**Screening crystals of the Cu3Au type for a target degree of spin polarisation near the Fermi level**

This search looks for a crystal with a degree of spin polarisation near the Fermi level of 53.79 %, within 2.00 %, among 10 crystals of the Cu3Au type. Each candidate is calculated separately with LDA as implemented in SIESTA. The crystal structures had been relaxed beforehand with PBEsol. For each candidate, the mean atomic mass is known in advance. The values are as follows.

```
candidate  mean atomic mass (u)
Fe3Au                      91.1
FePt3                     160.3
Ni3Au                      93.3
AlNi3                      50.8
FeNi3                      58.0
VPd3                       92.6
Fe3W                       87.8
VPt3                      159.0
MnNi3                      57.8
CrRh3                      90.2
```

Among crystals of the Cu3Au type, a higher mean atomic mass has in earlier results mostly gone with a higher degree of spin polarisation near the Fermi level, and the choice is made accordingly.

The search begins with CrRh3, which gives 39.22 %. Since the value falls short of the target, the search moves to a higher mean atomic mass and takes Ni3Au (93.3 u). Its result is 76.77 %. Since the value exceeds the target, the search moves to a lower mean atomic mass and takes Fe3Au (91.1 u). Its result is 68.13 %. The mean atomic mass of the wanted crystal is expected to lie between 90.2 u and 91.1 u, according to the results to date and the rule that guided the search. No untried candidate falls within these bounds, so the search ends here. The closest value, 68.13 %, was obtained for Fe3Au.